To find the pressure that brings the volume per atom of ZrTa7C8 (P2/m) to 11.242 Å³ (within 0.010 Å³), I ran a series of r2SCAN calculations with GPAW 26.7.0. The settings available are 0, 2.5, 5 and 7.5 GPa. No other values can be run.

At 0 GPa the result is 11.325 Å³. At this point the result is too high. The physics helps here: pressure lowers the volume per atom. So 2.5 GPa is the sensible next step, and it returns 11.238 Å³. The result is within the tolerance around the target, which ends the search after two runs.